On the strain along [0001] under uniaxial stress required for a prescribed density of GaBO3 (R-3c)

We determine the strain along [0001] under uniaxial stress at which the density of GaBO3 (R-3c) reaches 4.917 g/cm³ to within 0.005 g/cm³, using PET-MAD-S 1.6 calculations performed with UPET 0.3.1. The available runs are restricted to settings of -1.6, -0.8, 0, +0.8 and +1.6 %.

The search starts at 0 % and returns 4.970 g/cm³. The value obtained so far is too high. Since stretching a crystal usually lowers its density, the next run used +1.6 %, which gave 4.917 g/cm³. The result agrees with the target of 4.917 g/cm³ within the tolerance, which concludes the search.